Calculations with r2SCAN in VASP 6.6.1 are made, candidate by candidate, to find which of 12 crystals of space group P4/mmm reaches a formation energy of −0.792 eV/atom within 0.100 eV/atom.

Known values of mean atomic mass for all candidates are given in the following table.

```
candidate   mean atomic mass (u)
LaMgNO                     48.31
La2AlFeO6                  45.66
KScNb2O6                   36.59
Sc3AuRu2                   89.00
Ti2TaNbRu4                 96.73
TiNb3CN3                   47.58
BaCaTi2O6                  36.91
HfNbN2                     74.85
GaAuRe2                   159.78
TiW                       115.85
Al5Pt                      55.00
In4NiPd                   104.07
```

For crystals of space group P4/mmm, earlier results indicate that the formation energy is mostly higher where the mean atomic mass is higher. Candidates are chosen accordingly.

The first candidate is BaCaTi2O6, with a calculated formation energy of −3.419 eV/atom. As the last value lies below the target, TiW, with a higher mean atomic mass of 115.85 u, follows. It yields 0.135 eV/atom. By linear estimate, the target corresponds to a mean atomic mass of about 95.26 u. The next candidate is therefore Ti2TaNbRu4, whose mean atomic mass is 96.73 u. It gives −0.577 eV/atom. A straight line through the last two results puts the target at a mean atomic mass of about 90.96 u. Of the remaining candidates, Sc3AuRu2 comes nearest (89.00 u) and gives −0.765 eV/atom. The target of −0.792 eV/atom is met, so this is the crystal that was looked for.